## Matching a desired ionisation energy within films with (010) faces

An ionisation energy of 7.114 eV, within 0.060 eV, was sought among 11 films with (010) faces by calculating one candidate at a time with LDA in VASP. Prior to these calculations, the structures were relaxed with r2SCAN. Values of the band gap, obtained in earlier calculations, are available for all candidates and are listed below.

```
candidate	crystal structure	film	band gap (eV)
In3AsP2(010)	Imm2	18.9 Å	0.516
Na3In2CoO6(010)	C2/m	14.1 Å	0.516
Na5LiC6(010)	Imm2	18.2 Å	3.182
Si2Ge(010)	Imm2	11.7 Å, H-capped	0.853
PbF2(010)	Pnma	3.9 Å	4.614
Ge2BiSbTe5(010)	Cm	12.1 Å	0.613
Al4As3P(010)	Cm	9.9 Å	1.609
Ag2S3(010)	Fdd2	12.3 Å	1.256
Cd3SeS2(010)	Imm2	12.6 Å	1.104
LaCO(010)	C2/m	7.9 Å	2.713
KCSN(010)	Pbcm	9.9 Å	4.106
```

Among films with (010) faces, a larger band gap has been found in earlier results to go mostly with a higher ionisation energy, and the choice of candidates was guided accordingly. A value of 5.528 eV was obtained for the first candidate, Ag2S3(010). This result is too low, so a candidate with a larger band gap was taken next: PbF2(010), with a band gap of 4.614 eV. It gave 7.120 eV. The search was accordingly concluded, this crystal being the one that was looked for.